### Selecting from films with (010) faces by net spin moment per atom

This search looks for a crystal with a net spin moment per atom of 2.7 μB, within 0.1 μB, among 11 films with (010) faces. The net spin moment per atom is calculated with r2SCAN in the unnamed plane-wave code, one candidate at a time. PBE was used for an earlier relaxation of the crystal structures.

Earlier calculations give the density of states near the Fermi level for every candidate. They are listed below.

| candidate | crystal structure | film | DOS within 0.2 eV of the Fermi level (states/eV per atom) |
|---|---|---|---|
| Fe3Co2B5(010) | – | 7 Å, Co at the surface | 0.48 |
| Al6CoIr5(010) | Cmmm | 19.1 Å | 0.24 |
| Fe2CoPt(010) | Immm | 8.5 Å | 0.70 |
| CaEuSb4(010) | – | 9 Å, Eu at the surface | 0.56 |
| ZrHf2TiSi4(010) | – | 11 Å, Ti at the surface | 0.48 |
| GdScSi2(010) | Amm2 | 8.3 Å | 0.62 |
| MnFe3(010) | Cmmm | 4.0 Å | 1.33 |
| MnFe2Co(010) | Imm2 | 6.0 Å | 0.83 |
| Na2CoRuO4(010) | C2/m | 7.6 Å | 0.19 |
| Mg3Zn4Cu2O9(010) | – | 15 Å, Cu at the surface | 0.09 |
| Zr2VCoH6(010) | Amm2 | 3.6 Å | 0.36 |

In earlier results for films with (010) faces, the density of states near the Fermi level and the net spin moment per atom mostly rise together. Candidates with a higher density of states near the Fermi level are therefore expected to have a larger net spin moment per atom. This guides the choice.

The first candidate is GdScSi2(010). Its net spin moment per atom comes out as 2.1 μB. The result lies below the target. The search moves to a higher density of states near the Fermi level. The next candidate is MnFe2Co(010), with 0.83 states/eV per atom. It yields 2.8 μB. The target of 2.7 μB is met by this crystal. The search stops after two runs.